Among 11 crystals with the rock-salt structure, the task is to find one with a maximum zone-centre phonon frequency without LO shift of 153.67 cm⁻¹, within 8.00 cm⁻¹. Candidates were run with MS2 in VASP, one by one.

The table below gives the mean atomic mass of each candidate, which is known beforehand.

```json
[
  {"candidate": "TaP", "mean atomic mass (u)": 105.96},
  {"candidate": "LaTe", "mean atomic mass (u)": 133.25},
  {"candidate": "InAs", "mean atomic mass (u)": 94.87},
  {"candidate": "GaAs", "mean atomic mass (u)": 72.32},
  {"candidate": "ScN", "mean atomic mass (u)": 29.48},
  {"candidate": "CaSe", "mean atomic mass (u)": 59.52},
  {"candidate": "AlAs", "mean atomic mass (u)": 50.95},
  {"candidate": "SnSe", "mean atomic mass (u)": 98.84},
  {"candidate": "InN", "mean atomic mass (u)": 64.41},
  {"candidate": "LaS", "mean atomic mass (u)": 85.48},
  {"candidate": "PbTe", "mean atomic mass (u)": 167.40}
]
```

Earlier results for crystals with the rock-salt structure show that those with a higher mean atomic mass mostly have a lower maximum zone-centre phonon frequency without LO shift. This guides the choice of the next candidate.

A first calculation for TaP yields a maximum zone-centre phonon frequency without LO shift of 264.43 cm⁻¹.

Above the target, so the search turns to a higher mean atomic mass. For PbTe, with a mean atomic mass of 167.40 u, the result is 39.02 cm⁻¹.

The last two results, joined by a straight line, suggest a mean atomic mass of about 136.15 u. The nearest candidate still available is LaTe at 133.25 u. It gives 153.06 cm⁻¹.

The search is finished: this is the crystal that was sought, found after three runs.